The target is a film height of 3.39 Å for TaSe2 (single layer), with a tolerance of 0.01 Å. Runs with PBEsol in GPAW are made at different values of the biaxial strain in its plane until it is met. The accessible settings are limited to -2, -1, 0, +1 and +2 %.

Starting at 0 %, the calculation returns 3.34 Å. Since the value is too low and one run gives no trend, a further run follows at +1 %. It gives 3.32 Å.

A straight line through the last two runs reaches the target at about -2.5 %. The nearest available setting is -2 %, which gives 3.39 Å. With this value the target is reached within the tolerance. The search is complete.